### The biaxial strain in the (0001) plane at which Zr2SN2 (P-3m1) reaches a set volume per atom

Runs with r2SCAN in VASP are used to find the biaxial strain in the (0001) plane at which Zr2SN2 (P-3m1) reaches a volume per atom of 15.172 Å³. A deviation of up to 0.040 Å³ is accepted. Calculations are available only at -1.5, 0, +1.5 and +3 %.

The search starts at 0 %. The result is 14.605 Å³. A result that is too low calls for a change of setting. The change is chosen because stretching a crystal usually gives it more volume. +3 % is taken next. It yields 15.149 Å³. This value is close enough to the target. The search is complete.